The question here is at which pressure the mean nearest-neighbour distance of InBSb2 (P3m1) reaches 2.397 Å, within 0.003 Å. Calculations with r2SCAN+SOC in the unnamed code answer it. Keep in mind that we can only run the calculations at 0, 1.5, 3, 4.5 and 6 GPa, so the answer has to be one of those settings.

At 6 GPa, the starting point, the result is 2.373 Å.

The current result is too low, and pressure usually brings the atoms closer together. Putting those two together, the next setting to try was 4.5 GPa. It gave 2.396 Å.

That is close enough to 2.397 Å, so no further runs were needed.